This report tracks a search for the strain along [11-20] under uniaxial stress that brings the band gap of AlGa6P7 (R3m) to 1.36 eV within 0.02 eV, using PBE in VASP 6.6.1. At present, runs can be done only at 0, +1, +2 and +3 %.

We start at 0 % and obtain 1.60 eV. Result of the first run: too high, at the end of the range of settings. The search therefore continues on the one remaining side, with +1 %, which gives 1.52 eV. A straight line through the last two runs reaches the target at about +3.0 %. The nearest available setting, +3 %, gives 1.32 eV. The target is bracketed by +1 % and +3 %. At +2 %, between them, the result is 1.43 eV. Neither +2 % nor +3 %, adjacent among the available settings, comes within tolerance of the target, although 1.36 eV lies between their results. The nearer one is +3 % (1.32 eV). Interpolating linearly, the target would be reached at about +2.6 %.